Choosing among crystals that contain lead to match a set maximum zone-centre phonon frequency without LO shift

The question here is which of 12 crystals that contain lead has a maximum zone-centre phonon frequency without LO shift of 137 cm⁻¹, to within 20 cm⁻¹. We calculate the maximum zone-centre phonon frequency without LO shift for one candidate at a time with optB88-vdW in SIESTA.

Earlier calculations provide the volume per atom for every candidate, shown here.

```
candidate         structure  volume per atom (Å³)
ZnPb3O4                I4mm                19.639
RhPb                 P6/mmm                22.102
Mg4SiPbO8             F-43m                11.200
PbTiO3                 P4mm                12.906
Y2SnPbO6                R32                15.589
KPbCl3     cubic perovskite                36.475
Li2PbAsN             P4/mmm                17.074
PbS               rock salt                27.474
CdPbPF               P4/nmm                20.759
Y2TiPbO6                R32                15.096
PbI2                   R-3m                42.984
SnPb                  I-4m2                31.616
```

Earlier results for crystals that contain lead show that those with a larger volume per atom mostly have a lower maximum zone-centre phonon frequency without LO shift, which guides the choice.

Starting with Y2TiPbO6, the result is 670 cm⁻¹.

Since the value is too high, a crystal with a larger volume per atom comes next. That is KPbCl3, at 36.475 Å³, and it yields 176 cm⁻¹.

This is above the target, so we move to a crystal with a larger volume per atom, namely PbI2 (42.984 Å³), which gives 126 cm⁻¹.

This is the crystal we were looking for, so the search ends here.